Among 13 films with (110) faces, we searched for one with an ionisation energy of 3.899 eV to within 0.100 eV. Each candidate was calculated in turn with PBEsol as implemented in Quantum ESPRESSO. Previous calculations give the band gap of all candidates. They are summarised in the table that follows.

```
candidate       crystal structure                    film  band gap (eV)
AgGaS2(110)                 I-42d                   8.0 Å            1.7
Si(110)                   diamond         7.7 Å, H-capped            1.1
Ga2AsP(110)                     –  8 Å, As at the surface            0.9
Ba2YNbO6(110)               Fm-3m                   8.9 Å            2.4
ZnO(110)              zinc blende                   8.1 Å            1.2
Ga3AsP2(110)               Cmc2_1                   3.8 Å            2.0
YInP2(110)                      –   8 Å, Y at the surface            0.5
GeS2(110)                   I-42d                   9.8 Å            2.0
BN(110)               zinc blende                  19.1 Å            2.5
Rb4HCl3(110)               P4/mmm                  12.9 Å            3.0
Mg2ZnCdO4(110)               P4mm                   4.4 Å            1.5
Sc4InN5(110)               I4/mmm                   9.0 Å            0.8
LiAlF4(110)                 P-43m                   8.8 Å            6.6
```

The search is guided by a trend seen in earlier results for films with (110) faces. In these, a larger band gap is mostly accompanied by a higher ionisation energy. For the first candidate, LiAlF4(110), the ionisation energy came out as 9.654 eV. The value was too high. The next candidate, Sc4InN5(110), has a smaller band gap of 0.8 eV, and it gave 3.884 eV. It is therefore the crystal that was looked for. The search required two runs.